A crystal with a density of 9.9 g/cm³, within 0.3 g/cm³, was searched for among 17 crystals that contain cobalt. To this end, the density was computed with VASP, using PBEsol, for one candidate at a time.

The candidates are listed below together with their known mean atomic mass.

| candidate | mean atomic mass (u) |
|---|---|
| TiCo4W (F-43m) | 77.9 |
| Co3IrSi4 (Pm) | 60.2 |
| Nb2CoCu (P4/mmm) | 77.1 |
| Co4Si3Ge (Amm2) | 49.1 |
| In2CoAu4Sn (Pmm2) | 149.4 |
| ZnCo2Sn (P4/mmm) | 75.5 |
| ZrCoNi2Si4 (Pm) | 47.5 |
| MgCo3O4 (Amm2) | 33.1 |
| CoAgPtRu (Pmmm) | 115.7 |
| CoPbSeO (Cmcm) | 90.3 |
| CoCuAgSn (F-43m) | 87.3 |
| CoNiPd2 (P3m1) | 82.6 |
| FeCo4 (I4/mmm) | 58.3 |
| Co5Ni (P2/m) | 58.9 |
| Co4SiGe3 (Cm) | 60.2 |
| NbCo2Rh (P4/mmm) | 78.4 |
| La2TiCoS6 (P4/mmm) | 57.7 |

Candidates were selected with the help of earlier results for crystals that contain cobalt, which show that a higher mean atomic mass mostly coincides with a higher density.

1. The calculation for CoAgPtRu, chosen as the first candidate, yielded 13.7 g/cm³.
2. The value being above the target, the next candidate was ZnCo2Sn, which has a lower mean atomic mass (75.5 u). It gave 9.7 g/cm³.

This crystal matches the target of 9.9 g/cm³ within the tolerance and was accordingly taken as the result of the search.